This section records a search for the biaxial strain in the (0001) plane that brings the effective electron mass of MoSeS (P-6m2) to 0.507 mₑ, with a tolerance of 0.007 mₑ. All runs use PBE+D3(BJ) in VASP. Calculations are available only at the following settings: -2.25, -1.5, -0.75 and 0 %.

The first setting tried is 0 %, and the value there is 0.637 mₑ. The search proceeds to -0.75 % and obtains 0.528 mₑ. This follows from the first run, made at the edge of the range, having returned too high a value, which left only one side to explore. The step was in the right direction but fell short. A run further on, at -1.5 %, yields 0.491 mₑ. Here the search finishes with no setting inside the tolerance. The results for -1.5 % and -0.75 %, which sit next to each other among the available settings, bracket the target of 0.507 mₑ. The nearest result is that of -1.5 %, 0.491 mₑ, and a linear estimate puts the target at about -1.18 %.

Below, the runs set out above are listed in full, in the order in which they were made.

| strain (%) | electron mass (mₑ) |
|---|---|
| 0 | 0.637 |
| -0.75 | 0.528 |
| -1.5 | 0.491 |